At what pressure does the change in volume per atom of TiWO4 (Cmmm) come to -3.044 %, within 0.100 %? Calculations with PET-OMAD-S in UPET 0.3.1 answer this. The available settings are limited to 2, 4, 6 and 8 GPa.

The first calculation is done at 2 GPa. It comes out at -0.811 %. The first run already used a setting at one end of the range, and its result came out too high. That leaves only the settings on one side, so the next run uses 4 GPa, which gives -1.586 %. Drawing a straight line through the last two results, we expect the target near 7.8 GPa. We take the closest available setting, 8 GPa, and get -3.037 %. The result falls within the tolerance, so the search is finished after three runs.